PBEsol calculations in the unnamed code, done one candidate at a time, are used to find which of 12 crystals of two elements has a density within 0.50 g/cm³ of 2.46 g/cm³. The mean atomic mass of each candidate is already known and is listed below.

| candidate | structure | mean atomic mass (u) |
|---|---|---|
| PdPt | P4/mmm | 151 |
| Al7Ag | Fm-3m | 37 |
| Ga4Ni | I4/mmm | 68 |
| NbSi2 | P6/mmm | 50 |
| SiGe | R3m | 50 |
| ScS | NiAs type | 39 |
| Ir2W | Cmcm | 189 |
| OsO2 | rutile | 74 |
| Fe2B | I4/mcm | 41 |
| Ti3Mo2 | R-3m | 67 |
| GeO2 | P6_222 | 35 |
| Si7Ge | Amm2 | 34 |

Earlier results for crystals of two elements show that those with a higher mean atomic mass mostly have a higher density, and we use this to guide the choice. The first candidate is PdPt, and its density comes out as 16.98 g/cm³. Because the last result is too high, the next choice is Si7Ge, a crystal with a lower mean atomic mass (34 u). It gives 2.75 g/cm³. With this result inside the tolerance, the search stops here, after two runs.